This section identifies which of 14 films with (110) faces that contain oxygen has an ionisation energy of 8.9 eV, within 0.2 eV. The ionisation energy is calculated for one candidate at a time with r2SCAN in the unnamed code.

The band gap of every candidate is known from earlier calculations and is given in the following table.

| candidate | crystal structure | film | band gap (eV) |
|---|---|---|---|
| NbBiO4(110) | Cmc2_1 | 7.6 Å | 2.90 |
| SiO2(110) | rutile | 5.9 Å | 5.08 |
| Ba3ZnN2O(110) | P4/mmm | 5.7 Å | 0.93 |
| MgO(110) | rock salt | 6.0 Å | 2.60 |
| BSbO4(110) | I4_1/amd | 6.7 Å | 2.09 |
| AlWO4(110) | C2/m | 14.5 Å | 1.08 |
| SiGeO4(110) | C222_1 | 5.0 Å | 5.13 |
| ZrO2(110) | P2_1/c | 7.3 Å | 4.31 |
| ThSiO4(110) | I4_1/amd | 5.0 Å | 4.37 |
| LaSO(110) | Cmce | 10.7 Å | 2.18 |
| Mg2As2O7(110) | C2/m | 10.4 Å | 4.33 |
| ZnCdO2(110) | P4/mmm | 11.5 Å | 0.19 |
| K2O(110) | antifluorite | 6.7 Å | 1.31 |
| MgVO3(110) | Cmcm | 4.7 Å | 1.98 |

For films with (110) faces that contain oxygen, previous results show a higher ionisation energy in most cases where the band gap is larger. This relation directs the search. The first candidate is Mg2As2O7(110), with an ionisation energy of 8.0 eV. Since the result is too low, SiO2(110) is chosen next for its larger band gap (5.08 eV). Its calculation yields 8.5 eV. This is too low, so a crystal with a larger band gap is taken next: SiGeO4(110), whose band gap is 5.13 eV. It gives 8.8 eV. The result matches the target of 8.9 eV within the tolerance, so this is the crystal that was looked for.